For Cr4Mo4CN7 (P3m1), the biaxial strain in the (0001) plane is adjusted until the calculated mean nearest-neighbour distance lies within 0.0020 Å of 2.0928 Å. All runs use MACE-MPA-0 in MACE 0.3.16. Runs can be performed at -2, -1, 0, +1 and +2 %, and at no other setting.

A first calculation at 0 % returns 2.0844 Å. The setting +2 % is chosen next, since the value so far is too low and stretching a crystal usually moves its atoms apart. The calculation at +2 % gives 2.0992 Å. Assuming a straight line through the last two results, the target lies near +1.1 %. The run is made at the closest available setting, +1 %, and gives 2.0919 Å. The result lies within the tolerance, so the search ends here.

The following table lists each run described above, in the order performed.

| strain (%) | mean nearest-neighbour distance (Å) |
|---|---|
| 0 | 2.0844 |
| 2 | 2.0992 |
| 1 | 2.0919 |